Locating a target Debye temperature within crystals of space group P4/mmm that contain ruthenium

The Debye temperature of 14 crystals of space group P4/mmm that contain ruthenium is computed candidate by candidate at the PBEsol level in the unnamed code until a value of 451.13 K within 9.00 K is obtained. The volume per atom of each candidate, as known from earlier calculations, is listed in the following table.

| candidate | volume per atom (Å³) |
|---|---|
| TaRu | 15.502 |
| Al3CuRu2 | 13.119 |
| Al3Rh2Ru | 13.128 |
| NbIrRu2 | 14.381 |
| CoRu | 11.722 |
| TaRhRu2 | 14.275 |
| SrCaRu2O6 | 11.763 |
| Ti3Ru2W | 14.598 |
| Al5Ni2PtRu2 | 12.872 |
| Ti2Ru3W | 14.243 |
| AlRu2Si | 12.655 |
| Cu2RuMo | 12.919 |
| LaCd2Ru2B | 17.913 |
| Al2PtRu | 13.528 |

Candidates are selected on the basis that, for crystals of space group P4/mmm that contain ruthenium, earlier results mostly link a larger volume per atom with a lower Debye temperature. A value of 339.25 K is obtained for LaCd2Ru2B, the first candidate. A smaller volume per atom is sought next because the value is too low, and TaRu, with a volume per atom of 15.502 Å³, gives 305.82 K. Against the rule of thumb, TaRu gives a value further from the target. The volume per atom is therefore not the only relevant factor, and further candidates are examined. A smaller volume per atom is sought next because the value is too low, and AlRu2Si, with a volume per atom of 12.655 Å³, gives 557.58 K. The target is estimated at a volume per atom of about 13.859 Å³ by a straight line through the last two points, and Al2PtRu, with 13.528 Å³, is the closest remaining choice. It gives 451.22 K. The target of 451.13 K is thus met by this crystal, and no further candidates were examined.